At which biaxial strain in the (11-20) plane does the in-plane stress of Ga2AsP (R3m) reach -2.7 GPa, within 0.2 GPa? We answer this with calculations using PBEsol in the unnamed plane-wave code. Runs are available at -1.5, -0.75, +0.75 and +1.5 % and at no other settings.

Starting at -0.75 %, the calculation returns -1.3 GPa.
A value that is too high can be corrected with some basic physics: more stretching needs more tensile stress. So we move to -1.5 %. This gives -2.6 GPa.
We are now close enough to the target of -2.7 GPa, and the search is complete after two runs.